# A crystal with a target density of states near the Fermi level among crystals that contain molybdenum

Which of 12 crystals that contain molybdenum has a density of states near the Fermi level of 1.013 states/eV per atom, within 0.030 states/eV per atom? I worked through them one at a time with OFR2 calculations in VASP. The structures were relaxed beforehand with r2SCAN, not with the method used for these values. The table below gives the known mean atomic mass of each candidate.

```
candidate,structure,mean atomic mass (u)
MoAs2,C2/m,81.93
Nb2Mo,I4/mmm,93.92
Ti3MoSi4,Pm,43.99
MoB2,R-3m,39.19
ZrMo3CN3,P3m1,54.14
Ta3WMo2,P4/mmm,153.10
W3Mo,Cmcm,161.87
Ni4Mo,I4/m,66.14
Ba2MoO4,I4/mmm,62.09
NbIr2Mo5,P-4m2,119.64
TiIr2Mo5,P-4m2,114.01
Hf2Mo,I4/mmm,150.98
```

For crystals that contain molybdenum, earlier results show that those with a higher mean atomic mass mostly have a higher density of states near the Fermi level, so I used that to guide the choice.

For MoB2, my first candidate, the density of states near the Fermi level is 0.313 states/eV per atom. That is too low. The next candidate has a higher mean atomic mass. It is NbIr2Mo5, at 119.64 u, and it gives 1.134 states/eV per atom. Linearly, the last two results point to a mean atomic mass of about 107.78 u. The nearest remaining crystal is TiIr2Mo5 with 114.01 u. It comes out at 1.000 states/eV per atom. This crystal is the one I was searching for.